### CaTl (CsCl type): setting the Debye temperature by adjusting the share of Tl replaced by Cd

The question was at which share of Tl replaced by Cd the Debye temperature of CaTl (CsCl type) reaches 163.3 K, to within 3.0 K. I've tried to answer it with PET-OMAD-S calculations in UPET 0.3.1. The set-up only allows runs at 0, 33.3, 66.7 and 100 %, so I can't check any intermediate values.

The first run, at 100 %, gave 226.6 K.

The first run used a setting at one end of the range, and its result was too high. That leaves only the settings on one side, so I tried 66.7 % next, which gave 214.8 K.

Still short of the target, though heading the right way, so I pushed on to 0 % and got 161.5 K.

That falls within the tolerance, so no further runs were needed.